At which pressure does the volume per atom of AlCu2Ag (R-3m) reach 13.3 Å³, within 0.1 Å³? PBE calculations in Quantum ESPRESSO 7.5 answer this. The set of possible settings consists of 0, 4, 8 and 16 GPa and nothing in between.

At 0 GPa, the first calculation yields 14.1 Å³.

The current result is too high. We use the fact that pressure lowers the volume per atom and choose 8 GPa as the next setting. This run gives 13.3 Å³. The result meets the target 13.3 Å³ within the tolerance, and we stop here after two runs.